## Selecting one of the crystals of space group R3 by its elastic constant C11

Among 9 crystals of space group R3, I looked for one with an elastic constant C11 of 394.85 GPa (within 7.00 GPa), calculating candidates one by one with MACE-MPA-0 in MACE.

From earlier calculations, the volume per atom is already available for all candidates:

| candidate | volume per atom (Å³) |
|---|---|
| LaSc2AlO6 | 12.24 |
| Ni4Si3Ge | 11.65 |
| Mn2NiSnO6 | 11.06 |
| Sc2Al3In3O12 | 11.04 |
| Co8Si7Ge | 10.93 |
| Co3WSi3Ge | 12.21 |
| GaInBi2O6 | 14.25 |
| LiHgAs3O6 | 19.71 |
| LaRu2SbO6 | 12.62 |

Earlier results for crystals of space group R3 show that those with a larger volume per atom mostly have a lower elastic constant C11, and this is used to guide the choice of candidates.

For the first candidate, LaRu2SbO6, the elastic constant C11 comes out as 224.01 GPa. The value is too low. Moving to a smaller volume per atom, the next candidate was Co8Si7Ge, with 10.93 Å³, and it gave 414.88 GPa. A linear estimate from the last two results points to a volume per atom near 11.11 Å³. The closest remaining candidate is Mn2NiSnO6, at 11.06 Å³, which gives 288.30 GPa. Since the result is below the target, I chose a crystal with a smaller volume per atom, namely Sc2Al3In3O12 (11.04 Å³), which gave 316.60 GPa. After four runs, the search has not found a suitable crystal. The results and the guiding rule place the wanted volume per atom between 10.93 Å³ and 11.04 Å³, yet no candidate left to try lies in that interval. The nearest value came from Co8Si7Ge, with 414.88 GPa.